**Adjusting share of K replaced by Sr to reach a set lattice parameter b in KSb2 (C2/m)**

Runs with PBE in VASP 6.6.1 were made to find the share of K replaced by Sr at which KSb2 (C2/m) had a lattice parameter b of 4.2163 Å, within 0.0040 Å. The set of settings at which runs could be made was restricted to 0, 8.33, 16.67 and 25 %.

The first run, at 8.33 %, gave 4.2446 Å. The result was too high. With only one point, the direction was unknown, so 0 % was tried next, and it gave 4.2136 Å. This value was accepted as within the tolerance, which ended the search.